Our target is a volume per atom of 23.66 Å³ for Sn4PbS5 (I4/mmm), within 0.04 Å³. We vary the strain along [110] under uniaxial stress and calculate each setting with PBEsol in VASP. At present the workflow accepts just the settings -2, -1, 0, +1 and +2 %.

At 0 %, the first calculation yields 24.05 Å³. The current value is too high, and stretching a crystal usually gives it more volume. The next run therefore uses −1 % and returns 23.85 Å³.

A straight line through the last two runs reaches the target at about −2.0 %. The nearest available setting is −2 %, and it gives 23.65 Å³. The result matches 23.66 Å³ within the tolerance, and the search stops after three runs.